# Matching a set volume per atom among crystals that contain germanium

Among 11 crystals that contain germanium, one with a volume per atom of 22.9 Å³, within 0.5 Å³, is sought. Each candidate gets its own PBE calculation in GPAW 26.7.0. The mean atomic mass is already known for every candidate and is listed below.

```
candidate	mean atomic mass (u)
HfSi3GeSnN8 (Pm)	40.44
Ge2Sn2TeSe3 (Cm)	93.40
Ga3InGe2S8 (C222)	51.84
GeSnTeS (P4/mmm)	87.75
Si6GeSn2C7 (P3m1)	35.16
Ni3Si2Ge (Pmm2)	50.81
GeSn2C (P6_3mc)	80.52
Mg2Ge2As3P (C2)	56.20
Ge9Pb (Imm2)	86.09
Ti3TaSi2Ge2 (Pmmm)	65.75
Si2GeSn2C3 (Cm)	50.28
```

Guide for the choice: in earlier results for crystals that contain germanium, mean atomic mass and volume per atom mostly rise together, a higher mean atomic mass with a larger volume per atom.

A first calculation for Ge2Sn2TeSe3 gives 27.8 Å³.

The value lies above the target. A lower mean atomic mass is called for, and GeSn2C, at 80.52 u, gives 22.6 Å³.

Found after two runs: this crystal is within the tolerance of the target value.